# Finding the share of N replaced by C at which Ta3Nb4VN8 (Cm) reaches a target formation energy

We look for the share of N replaced by C at which Ta3Nb4VN8 (Cm) has a formation energy of -0.4673 eV/atom. A difference of 0.0600 eV/atom is allowed. The runs use PBEsol in the unnamed code. Only a fixed set of settings can be used. These are 0, 25, 62.5, 75 and 100 %.

We begin with 25 % and obtain -1.0659 eV/atom. The value is too low. We do not yet know the direction, so a second run is made at 0 %. The result is -1.3162 eV/atom. We draw a straight line through the last two results. It meets the target near 85 %. We run at 75 %, the closest setting, and get -0.4905 eV/atom. It is within the tolerance. So three runs were enough to reach the target.

Each run is shown below, in the order in which it was made.

\begin{tabular}{lr}
\hline
share replaced (\%) & formation energy (eV/atom) \\
\hline
25 & -1.0659 \\
0 & -1.3162 \\
75 & -0.4905 \\
\hline
\end{tabular}